This search looks for the share of B replaced by Al at which the ionisation energy of BN (single layer) equals 5.418 eV, to within 0.010 eV. All runs are done with MS2 in VASP. Before these calculations, the structures had been relaxed with PBEsol. Only 0, 25, 50, 75 and 100 % are possible as settings for the runs.

At 75 %, the first value is 5.441 eV. Too high so far. To learn the direction, a second run is made at 25 %, giving 5.677 eV. The value moved in the wrong direction. A run on the opposite side, at 100 %, gives 5.413 eV. That lies within the tolerance around the target of 5.418 eV. The search stops here.